The question addressed here is what biaxial strain in the (001) plane gives HfO2 (P2_1/c) a mean nearest-neighbour distance of 2.14 Å, to within 0.01 Å. Each step is a calculation with PET-OMat-S, carried out in UPET. The available settings are limited to 0, +1.5, +3 and +4.5 %.

Run 1 is at 0 % and gives 2.08 Å. It is known that stretching a crystal usually moves its atoms apart. As the value at this point was too low, +1.5 % was chosen next and returned 2.10 Å. Drawing a straight line through the last two results puts the target near +4.5 %. At +4.5 %, the nearest setting available, the value is 2.14 Å. This is within the tolerance of the target, so the search ends here.